For Sn5Te3Se2 (R-3m), the density depends on the strain along [0001] under uniaxial stress. The aim is to find the setting that gives 6.166 g/cm³ within a tolerance of 0.005 g/cm³, and PET-MAD-S 1.6 calculations in UPET 0.3.1 are used for this. The settings at which a calculation may be performed are restricted to -2.4, -1.2, 0, +1.2 and +2.4 %.

The first run, at 0 %, gives 6.190 g/cm³.

The next setting is fixed by the observation that stretching a crystal usually lowers its density. As the present value is too high, the run is made at +1.2 %. It gives 6.166 g/cm³.

Since this lies within the tolerance, no further run is needed.